## Finding a target band gap within crystals of space group Pm

We search 13 crystals of space group Pm for one with a band gap of 3.69 eV to within 0.10 eV. Candidates are calculated one after another using PBE0@PBE in GPAW 26.7.0. The calculations start from structures that had been relaxed with PBE+D3(BJ).

The table below lists the known mean atomic mass of every candidate.

<table>
<tr><th>candidate</th><th>mean atomic mass (u)</th></tr>
<tr><td>Bi2Sb2Te2Se3S</td><td>118.57</td></tr>
<tr><td>WMo3Se3S5</td><td>72.41</td></tr>
<tr><td>Bi2Sb2Te3Se3</td><td>128.12</td></tr>
<tr><td>In4Se3S</td><td>91.03</td></tr>
<tr><td>HfSeS</td><td>96.51</td></tr>
<tr><td>WMoSe2S2</td><td>83.64</td></tr>
<tr><td>Sb4Se3SI4</td><td>105.30</td></tr>
<tr><td>Li2H2SeO</td><td>18.48</td></tr>
<tr><td>W2SeS3</td><td>90.47</td></tr>
<tr><td>WSeS</td><td>98.29</td></tr>
<tr><td>Sb2AsPO8</td><td>39.78</td></tr>
<tr><td>GaIn3Se4</td><td>91.26</td></tr>
<tr><td>Bi4Te5Se</td><td>155.29</td></tr>
</table>

For crystals of space group Pm, earlier results indicate that the band gap is mostly smaller when the mean atomic mass is higher. The search makes use of this.

We start with GaIn3Se4, which gives 1.61 eV. Because this is too low, the search moves to Li2H2SeO, a crystal with a lower mean atomic mass of 18.48 u. Its result is 3.76 eV. The search thus ends with this crystal, which meets the target within the tolerance.